## Dependence of the in-plane stress of Al2Ru (Fddd) on biaxial strain in the (001) plane

The biaxial strain in the (001) plane at which the in-plane stress of Al2Ru (Fddd) reaches 5.7 GPa, within 0.7 GPa, is sought by calculations with optB86b-vdW in VASP 6.6.1. The available settings are limited to -2, -1, +1 and +2 %.

A value of 3.3 GPa results from the initial run at +1 %.

Because more stretching needs more tensile stress, and the value so far is too low, the search was moved to +2 %. A value of 6.2 GPa was found. The result is close enough to 5.7 GPa, so the search is ended. In total, two runs were made.